### Selecting by minimum direct gap from a set of crystals that contain arsenic

We look for a crystal with a minimum direct gap of 0.905 eV, give or take 0.050 eV, among 10 crystals that contain arsenic. The calculations use PBE in SIESTA 5.4.2 and are done for one candidate at a time. Before these calculations, the structures were relaxed with a different method, PBEsol.

We already know the mean atomic mass of all candidates:

\begin{tabular}{lr}
\hline
candidate & mean atomic mass (u) \\
\hline
AlInAs2 (F-43m) & 72.9 \\
In6SbAsP4 (Cm) & 84.1 \\
AlGa2InAs4 (P-4m2) & 72.6 \\
NbAsO4 (Cmmm) & 38.6 \\
Ca3AsPO8 (R3m) & 27.2 \\
AlGa2As2P (Cm) & 57.9 \\
Al5SbAs4 (R3m) & 55.6 \\
Ga5SbAs4 (Cm) & 77.0 \\
AlGa4SbAs4 (Cm) & 72.7 \\
Al2GaAsP2 (P3m1) & 43.4 \\
\hline
\end{tabular}

Among crystals that contain arsenic, a higher mean atomic mass mostly goes with a smaller minimum direct gap, according to earlier results. This helps us choose the next candidate.

A calculation for AlGa2InAs4 comes first and yields 0.522 eV.

Since the value is too low, we look for a lower mean atomic mass. Al5SbAs4, at 55.6 u, gives 0.919 eV.

This is the crystal we were looking for, so the search ends after two runs.